## Which of the crystals of space group I-4 that contain phosphorus has the wanted linear thermal expansion coefficient at 300 K

Which of 8 crystals of space group I-4 that contain phosphorus has a linear thermal expansion coefficient at 300 K of 4 ×10⁻⁶/K, within 1 ×10⁻⁶/K? The linear thermal expansion coefficient at 300 K is calculated for one candidate at a time, with PBEsol in VASP 6.6.1. The bulk modulus of each candidate is known from earlier calculations. The table below lists them.

```
candidate  bulk modulus (GPa)
AlPO4                   18.72
AlPS4                   24.44
Be2GeSnP4               83.29
BPS4                    39.23
BPO4                    56.16
InPS4                   21.03
AlPSe4                  21.42
BPSe4                   29.96
```

For crystals of space group I-4 that contain phosphorus, earlier results link bulk modulus and linear thermal expansion coefficient at 300 K. A higher bulk modulus mostly means a smaller linear thermal expansion coefficient at 300 K. The next candidate is chosen on that basis. InPS4 is calculated first. It gives 15 ×10⁻⁶/K. That is too high. Next comes a crystal with a higher bulk modulus: Be2GeSnP4, at 83.29 GPa. It gives 4 ×10⁻⁶/K. This crystal fits. The search is complete after two runs.